## A target minimum direct gap among crystals that contain tin

Out of 13 crystals that contain tin, we want the one with a minimum direct gap of 4.12 eV, within 0.10 eV. Candidates are calculated in turn with r2SCAN+rVV10, using VASP. Before these calculations, the structures had been relaxed with r2SCAN.

Here is the mean atomic mass of every candidate, which we know beforehand.

| candidate | structure | mean atomic mass (u) |
|---|---|---|
| Rb2SnCl6 | Fm-3m | 55.82 |
| HfSnS4 | I-4 | 70.91 |
| Si3Sn | R3m | 50.74 |
| ZrSnPb2O6 | P4/mmm | 72.03 |
| GeSnO4 | P321 | 42.56 |
| ZrSiSn2O6 | Amm2 | 45.27 |
| Sr2SnPbO6 | Fm-3m | 59.71 |
| SiGeSnO6 | P2 | 35.05 |
| MoSnS4 | I-4 | 57.15 |
| Si2GeSnO8 | P3 | 31.29 |
| SnSiO4 | P2_12_12 | 35.13 |
| Cs2SnCl6 | Fm-3m | 66.36 |
| Hf3SnPb2O9 | P4/mmm | 80.84 |

We can use what is known for crystals that contain tin. In earlier results, those with a higher mean atomic mass mostly had a smaller minimum direct gap, so that is how we pick.

1. The first candidate is HfSnS4, and its minimum direct gap comes out as 2.07 eV.
2. Too low. We move to a lower mean atomic mass and take ZrSiSn2O6, with 45.27 u, which gives 2.33 eV.
3. Since that is too low, we choose Si2GeSnO8, with a lower mean atomic mass of 31.29 u, and obtain 4.13 eV.

This is the crystal we were after, found after three runs.